The pressure at which Mg2Zn3O5 (R3m) attains a specified lattice parameter a

The aim is to find the pressure at which Mg2Zn3O5 (R3m) attains a lattice parameter a of 3.235 Å (tolerance 0.002 Å). Calculations with MACE-MPA-0 in MACE 0.3.16 are used to answer this. The admissible settings are limited to 0, 1.5, 3 and 4.5 GPa.

Starting at 0 GPa, the value obtained is 3.270 Å. At this stage the result is too high. It is known that pressure usually shortens the lattice parameters. The search therefore moves to 1.5 GPa, where the value is 3.257 Å.

A linear estimate from the last two results places the target near 4.0 GPa. At 4.5 GPa, the closest setting available, the value is 3.235 Å. With this result inside the tolerance, the search stops.